Which of 12 crystals that contain titanium has a density of 8.08 g/cm³, within 0.20 g/cm³? I calculated the density with BEEF-vdW in VASP, one candidate at a time. The table gives the mean atomic mass of each candidate, which I knew beforehand:

| candidate | structure | mean atomic mass (u) |
|---|---|---|
| TiWSi2Ge2 | F222 | 72 |
| Ti4C3O | R-3m | 30 |
| Ti3Ru4 | I4/mmm | 78 |
| TiO2 | Fd-3m | 27 |
| TiZnO3 | R3c | 32 |
| TiAlCu | Imma | 46 |
| Ti2TaPd3Ge3 | Amm2 | 90 |
| Ti3Co4 | I4/mmm | 54 |
| TiNiSi2 | Pmn2_1 | 41 |
| Ti4PdPt3Ge4 | P-43m | 98 |
| TiCu2 | P6/mmm | 58 |
| TiFe2Si | Heusler | 47 |

Among crystals that contain titanium, earlier results suggest that a higher mean atomic mass mostly goes with a higher density. That gave me a way to choose. I began with Ti2TaPd3Ge3 and got 9.35 g/cm³. That is too high, so next comes a crystal with a lower mean atomic mass: TiWSi2Ge2, with 72 u. It gives 8.09 g/cm³. With this, the search is over: this crystal is the one I was after.